Crystals that contain gadolinium screened for a target density of states near the Fermi level

Target: density of states near the Fermi level of 1.33 states/eV per atom, within 0.03 states/eV per atom, among 12 crystals that contain gadolinium. Method PBE, program unnamed, one candidate per run. From earlier calculations, the volume per atom is available for every candidate. These values are tabulated below.

```
candidate          volume per atom (Å³)
GdCdHgPt (F-43m)                 21.822
GdYP2 (R-3m)                     23.169
NdGdV2O6 (P4/mmm)                11.416
GdPdRuSi2 (I-4m2)                16.956
GdCuAs2 (P4/nmm)                 19.255
GdAgHgPt (F-43m)                 21.166
GdNi2Ge2 (I4/mmm)                16.523
GdMgHgPt (F-43m)                 21.437
KGdRu2S6 (P4/mmm)                20.358
GdScSi2 (Amm2)                   20.331
GdYAs2 (R-3m)                    25.137
GdZnHgPt (F-43m)                 20.505
```

For crystals that contain gadolinium, a larger volume per atom has mostly been found together with a lower density of states near the Fermi level in earlier results. The next candidate was selected on this basis.

GdPdRuSi2 is calculated first: 0.50 states/eV per atom. Too low. Next is NdGdV2O6, whose volume per atom is smaller (11.416 Å³). Result: 1.34 states/eV per atom. With this result the search ends, since this crystal is the one being looked for.